**Searching among films that contain oxygen for a crystal with a given ionisation energy**

Here I look among 12 films that contain oxygen for one with an ionisation energy of 7.802 eV within 0.200 eV, calculating each candidate in turn with PBE in VASP.

From earlier calculations, the candidates have the following mean nearest-neighbour distances.

| candidate | crystal structure | film | mean nearest-neighbour distance (Å) |
|---|---|---|---|
| TaInS2O2(100) | Cmmm | 6.8 Å | 2.0771 |
| KLaTi2O6(100) | I-42m | 5.5 Å | 1.9883 |
| YCuTeO(11-20) | P3m1 | 4.0 Å | 2.2008 |
| MgSiO3(100) | C2/m | 18.8 Å | 1.7166 |
| WO3(100) | P4/ncc | 10.7 Å | 1.8014 |
| NaTaO3(001) | Pnma | 5.5 Å | 1.9778 |
| TiO2(001) | – | 7 Å, O at the surface | 1.9454 |
| In2Si2O7(110) | C2/m | 15.7 Å | 1.7352 |
| Lu2O3(10-11) | P-3m1 | 10.9 Å | 2.0984 |
| YCrO3(100) | Pnma | 5.6 Å | 1.9691 |
| GeO2(010) | Pbcn | 10.8 Å | 1.8553 |
| In2CO(11-20) | P3m1 | 7.4 Å | 2.1579 |

In earlier results for films that contain oxygen, the ionisation energy is mostly lower when the mean nearest-neighbour distance is larger. This tells me which candidate to try.

The first candidate is In2CO(11-20). Its ionisation energy is 4.905 eV. The value is too low, so the next candidate is TiO2(001), with a smaller mean nearest-neighbour distance of 1.9454 Å. It yields 6.255 eV. To bring the value up I need a smaller mean nearest-neighbour distance, so I calculate WO3(100) (1.8014 Å) and find 8.613 eV. A straight line through the last two results puts the target at a mean nearest-neighbour distance of about 1.8509 Å. Of the crystals left, GeO2(010) comes nearest (1.8553 Å), and it gives 7.715 eV. With 7.715 eV, GeO2(010) is close enough to 7.802 eV. The search took four runs.